## ZnTe (zinc blende): finding the share of Te replaced by S for a given mean nearest-neighbour distance

We seek the share of Te replaced by S at which ZnTe (zinc blende) has a mean nearest-neighbour distance of 2.6629 Å (tolerance 0.0200 Å). The mean nearest-neighbour distance is calculated with PBE, using the unnamed code. The available settings are 0, 25, 50, 75 and 100 %. Runs cannot be performed anywhere else.

At 75 % the result is 2.4184 Å. This is too low, and one run does not show which way to go, so a second run is made at 25 %. It gives 2.5164 Å. Continuing in the same direction, at 0 % the result is 2.6756 Å. This falls within the tolerance, which ends the search.

All the runs mentioned so far are given in the table below, in the order of calculation.

```
share replaced (%),mean nearest-neighbour distance (Å)
75,2.4184
25,2.5164
0,2.6756
```